### The density of SiSn (P3m1) as a function of biaxial strain in the (0001) plane

This exercise finds the biaxial strain in the (0001) plane giving SiSn (P3m1) a density of 4.18 g/cm³, within 0.01 g/cm³. All runs are PBE calculations in VASP 6.6.1. The calculations can be set up for the following settings and no others: -1.5, 0, +1.5 and +3 %.

We start at -1.5 % and obtain 4.47 g/cm³. So far the result is too high. We know that stretching a crystal usually lowers its density. This points to +1.5 % as the next setting, which gives 4.28 g/cm³. Fitting a straight line to the last two results puts the target near +3.1 %. The run at +3 %, the nearest setting, gives 4.18 g/cm³. This falls within the tolerance. The search is complete after three runs.